Exercise: which of 15 point defects in crystals that contain aluminium has a maximum gap near the Fermi level of 1.84 eV, within 0.10 eV? The maximum gap near the Fermi level is calculated with r2SCAN in VASP 6.6.1, one candidate at a time.

Earlier calculations give the distance to the site's neighbours of each candidate. They are listed below.

| candidate | crystal structure | defect | mean distance to neighbours (Å) |
|---|---|---|---|
| AlAgTe2 | I-42d | 25% Sn | 2.92 |
| Al2GaIn5N8 | Cm | 20% Ge | 1.97 |
| AlAgO2 | R-3m | In-doped, cell of 28 atoms | 2.13 |
| ScAlO3 | Pnma | 25% Hf | 2.24 |
| AlGa4P5 | Imm2 | 10% C | 2.02 |
| AlAgAs2P2 | C2 | Se-doped, cell of 24 atoms | 2.69 |
| AlGaIn2N4 | I-4 | Si-doped, cell of 32 atoms | 1.78 |
| AlN | wurtzite | 4.17% C | 1.96 |
| Al3Ga3SbAs3P2 | P31m | Zn-doped, cell of 36 atoms | 2.45 |
| AlInO3 | P6_3/mmc | F-doped, cell of 30 atoms | 1.95 |
| Al4BAs5 | R3m | Zn-doped, cell of 30 atoms | 2.42 |
| Al7Sb2P5 | R3m | Pb-doped, cell of 42 atoms | 2.72 |
| InAlSb2 | R3m | 25% Cd, −1% biaxial strain in the (0001) plane | 2.76 |
| Al5GaN6 | P31m | 5.56% O | 1.96 |
| Sc3AlN4 | R-3m | Cd-doped, cell of 32 atoms | 2.29 |

What do earlier results tell us? For point defects in crystals that contain aluminium, the maximum gap near the Fermi level is mostly smaller when the distance to the site's neighbours is larger. We pick candidates with this in mind. The first candidate is Al5GaN6 with 5.56% O. Its maximum gap near the Fermi level comes out as 4.11 eV. The result lies above the target. So we turn to Zn-doped Al3Ga3SbAs3P2, which has a larger distance to the site's neighbours of 2.45 Å. Its value is 1.42 eV. Fit a straight line to the last two results. The target then lies at a distance to the site's neighbours of roughly 2.37 Å. So we take Zn-doped Al4BAs5, whose distance to the site's neighbours is 2.42 Å. It gives 0.37 eV. The value for Zn-doped Al4BAs5 went away from the target. The distance to the site's neighbours is clearly not the only factor. The search continues. We are too low. A crystal with a smaller distance to the site's neighbours should help. AlGa4P5 with 10% C has 2.02 Å and gives 1.78 eV. This crystal meets the target of 1.84 eV. We stop after four runs.